This section determines the biaxial strain in the (110) plane that brings the maximum zone-centre phonon frequency without LO shift of SiGe (zinc blende) to 396.8 cm⁻¹ within 1.0 cm⁻¹. The calculations use PBE+rVV10L in VASP. The calculations cover only the settings -1.2, 0, +1.2 and +2.4 %.

We begin at -1.2 % and obtain 412.1 cm⁻¹. With the first run at the outermost setting and its value too high, all remaining settings lie on a single side. The calculation therefore continues with +1.2 %, which yields 397.1 cm⁻¹. The value falls within the tolerance, which concludes the search.